Goal: an in-plane stress of -0.205 GPa ± 0.040 GPa for LiAuF6 (R-3), by varying the biaxial strain in the (0001) plane. Calculations: PBEsol, the unnamed code. The search is restricted to the settings -1.6, -0.8, +0.8 and +1.6 %.

The first run, at +1.6 %, gives 0.332 GPa.
The current value is too high. As more stretching needs more tensile stress, +0.8 % is the setting to try next. It gives 0.176 GPa.
Drawing a straight line through the last two results gives roughly -1.15 %. The closest setting, -0.8 %, yields -0.199 GPa.
The target of -0.205 GPa is met within the tolerance, and the search stops here.